The question is which pressure gives SO2 (Aea2) a band gap of 3.948 eV, within 0.050 eV. It is answered by calculations with HSE06+D3, carried out in VASP 6.6.1. Calculations are available only at the following settings: 0, 1.5, 3 and 6 GPa.

Starting at 0 GPa, the result is 4.542 eV.

The first run was made at a setting at one end of the range, and its value was too high, so only settings on one side remain. The next run therefore uses 3 GPa, which gives 3.930 eV.

This is within the tolerance, and the search ends after two runs.